Among 12 crystals that contain niobium, the workflow seeks one with a formation energy within 0.100 eV/atom of -2.412 eV/atom, calculating the formation energy with PBEsol in VASP 6.6.1 for one candidate at a time.

The following mean nearest-neighbour distances come from earlier calculations on the candidates.

\begin{tabular}{lr}
\hline
candidate & mean nearest-neighbour distance (Å) \\
\hline
NbAl6W (Cmmm) & 2.6878 \\
CaLiNbSnO6 (F-43m) & 2.1319 \\
Zr3NbO8 (Amm2) & 2.0594 \\
Ta2NbC3 (Cmmm) & 2.2162 \\
Ti3NbSi4 (Pm) & 2.4734 \\
Na2TaNbS6 (R3) & 2.4022 \\
MgNb2O6 (P2\_12\_12) & 1.9160 \\
TaNbC2 (C2) & 2.2174 \\
Nb3Al7Ru2 (Fmmm) & 2.7188 \\
NbAl10Co (R-3) & 2.6740 \\
TaNbSe8 (P422) & 2.5617 \\
ZrTi2NbSi4 (Pmm2) & 2.6153 \\
\hline
\end{tabular}

The choice is guided by earlier results for crystals that contain niobium: a larger mean nearest-neighbour distance there mostly comes with a higher formation energy.

The first candidate is TaNbC2, with a formation energy of -0.661 eV/atom. To lower the result, MgNb2O6 is tried, with a smaller mean nearest-neighbour distance of 1.9160 Å. It gives -2.816 eV/atom. The last two results give a linear estimate of about 1.9725 Å for the mean nearest-neighbour distance, so Zr3NbO8, at 2.0594 Å, is next. It gives -3.259 eV/atom. The result for Zr3NbO8 moved away from the target, against the rule of thumb, so mean nearest-neighbour distance is not all that counts. The search continues. Since the value is too low, the next candidate is Ta2NbC3, whose mean nearest-neighbour distance is larger (2.2162 Å). Result: -0.667 eV/atom. The linear estimate from the last two results is a mean nearest-neighbour distance of about 2.1106 Å. The closest candidate left is CaLiNbSnO6, at 2.1319 Å, which gives -2.370 eV/atom. This crystal is the match, found after five runs.